Here the task is to pick, out of 10 crystals that contain silicon, one whose effective hole mass is 0.256 mₑ, within 0.008 mₑ. Each candidate is run separately with MS1 in VASP.

Here is the band gap for each candidate, taken from earlier calculations:

| candidate | structure | band gap (eV) |
|---|---|---|
| Si9Sn | I-4 | 1.1 |
| Ca6SiSnO2 | Fm-3m | 0.3 |
| Be2SiSnSb2As2 | P1 | 0.4 |
| SiS2 | I-42d | 3.9 |
| Si9Ge | I-4 | 1.1 |
| Si9C | I-4 | 1.3 |
| Sr3SiO | Imma | 0.6 |
| Cd2SiGeP4 | I-4 | 1.8 |
| Be2SiSnAs4 | I-4 | 1.0 |
| Sr6Si2SO | C2/m | 1.1 |

For crystals that contain silicon, earlier results suggest that a larger band gap usually comes with a larger effective hole mass, so the choice follows that trend.

1. I began with Sr3SiO and got an effective hole mass of 0.184 mₑ.
2. With the last result too low, Be2SiSnAs4 follows (band gap 1.0 eV, which is larger), and it gives 0.212 mₑ.
3. Drawing a straight line through the last two points, the target sits near a band gap of 1.6 eV. The closest remaining candidate is Cd2SiGeP4 at 1.8 eV, which gives 0.308 mₑ.
4. A straight line through the last two results puts the target at a band gap of about 1.4 eV. Of those left, Si9C comes nearest (1.3 eV), and it gives 0.388 mₑ.
5. Against expectation, Si9C lands further from the target, which shows that band gap isn't the only factor. To bring the value down, Si9Sn is next, as its band gap is smaller (1.1 eV). The result is 0.255 mₑ.

It falls within the tolerance, so the crystal has been found.